The question is which of 11 crystals that contain magnesium has an entropy at 298 K of 38.45 J/(K·mol of atoms), within 0.70 J/(K·mol of atoms). The entropy at 298 K is calculated with PET-OMAD-S in UPET, one candidate after the other.

The mean atomic mass is already known for each candidate:

| candidate | structure | mean atomic mass (u) |
|---|---|---|
| BaMg2As2 | P-3m1 | 67.16 |
| K4Mg4Sb3P | I4mm | 54.16 |
| MgGeS3 | R-3 | 38.62 |
| Na4MgZn3As4 | I-42m | 51.01 |
| MgGeSe3 | R-3 | 66.77 |
| MgCd3Te4 | P-43m | 108.99 |
| Mg6SbAs3 | Cm | 49.24 |
| MgTiO3 | R-3 | 24.03 |
| MgCdTe2 | Cm | 97.98 |
| Li2MgPb | Heusler | 61.35 |
| K2Mg2SbP | Imma | 46.59 |

Earlier results for crystals that contain magnesium show that those with a higher mean atomic mass mostly have a higher entropy at 298 K. This guides the choice.

Candidate 1 is Na4MgZn3As4, with a result of 36.63 J/(K·mol of atoms). This is too low. So a crystal with a higher mean atomic mass is next: K4Mg4Sb3P, with 54.16 u. It gives 38.13 J/(K·mol of atoms). This crystal meets the target of 38.45 J/(K·mol of atoms). The search ends here.